The goal was to find, among 14 sheets that contain selenium, a crystal with an electron affinity of 4.7 eV, give or take 0.1 eV. Candidates were calculated one by one with rev-vdW-DF2 in VASP. Below are the candidates together with their band gap, as found in earlier calculations.

| candidate | form | band gap (eV) |
|---|---|---|
| Ge2Bi2Se5 | single layer | 0.69 |
| PtSnSe4 | 3 layers | 0.37 |
| ZrHf2TiSe8 | single layer | 0.15 |
| AlIn2Se3 | 2 layers | 1.33 |
| ZrSn2Se6 | 2 layers | 0.19 |
| PdSeO3 | single layer | 1.05 |
| BiSbTeSe2 | 2 layers | 0.54 |
| SnSe2 | 2 layers | 0.57 |
| Sb6Te7Se2 | 2 layers | 0.36 |
| Sc4Te5Se | single layer | 0.45 |
| HfSe2 | 4 layers | 0.40 |
| In2SeS | 2 layers | 1.11 |
| GeSnTeSe | 4 layers | 0.62 |
| Ga3In3Se4S2 | 2 layers | 1.12 |

This rule held for sheets that contain selenium in earlier results: those with a larger band gap mostly had a smaller electron affinity. It shaped the order of the search.

The search began with SnSe2, which gave 5.6 eV. That was too high, so the next candidate had a larger band gap: AlIn2Se3, with 1.33 eV. It gave 4.5 eV. Joining the last two results with a straight line suggested a band gap near 1.19 eV. Ga3In3Se4S2, at 1.12 eV, was the nearest remaining choice and gave 4.7 eV. The match was close enough to 4.7 eV, and the search among the crystals ended with this one.